## A search among crystals of space group Cmcm for a prescribed mean nearest-neighbour distance

Which of 15 crystals of space group Cmcm has a mean nearest-neighbour distance of 1.8812 Å (tolerance 0.0400 Å)? Candidates are evaluated sequentially with r2SCAN in VASP.

Prior values of mean atomic mass for every candidate are given in the table below.

| candidate | mean atomic mass (u) |
|---|---|
| Ta3Ru | 161.0 |
| YbSi | 100.6 |
| Ga2O3 | 37.5 |
| Al2Ga | 41.2 |
| Na2PdAs2 | 60.4 |
| NbCrO4 | 34.8 |
| CoNi2B3 | 34.8 |
| PtB | 102.9 |
| CoB | 34.9 |
| CaSb2 | 94.5 |
| Y3TaO7 | 50.9 |
| Re3C | 142.7 |
| Re3B | 142.4 |
| LaCN2F | 39.6 |
| Al2SiO5 | 20.3 |

Candidates are ordered using a trend found earlier for crystals of space group Cmcm, in which a higher mean atomic mass mostly goes with a larger mean nearest-neighbour distance.

Initial candidate: Ga2O3, with 1.9560 Å. Since the result is too high, the next candidate has a lower mean atomic mass. NbCrO4, with 34.8 u, gives 1.8655 Å. This is the crystal that was sought, and the search ends.